## Setting the biaxial strain in the (110) plane to reach a chosen strain normal to the plane in Sn (diamond)

At which biaxial strain in the (110) plane does the strain normal to the plane of Sn (diamond) come to -0.305 %? We accept results within 0.060 %. The calculations use r2SCAN in VASP 6.6.1. The runs are limited to -1, -0.5, +0.5 and +1 %.

At +1 %, the first run gives -0.629 %. The value so far is too low. We know that a crystal that is stretched in a plane usually gets thinner across it. So the next run used +0.5 %. It gave -0.322 %. This is within the tolerance, and the search is finished.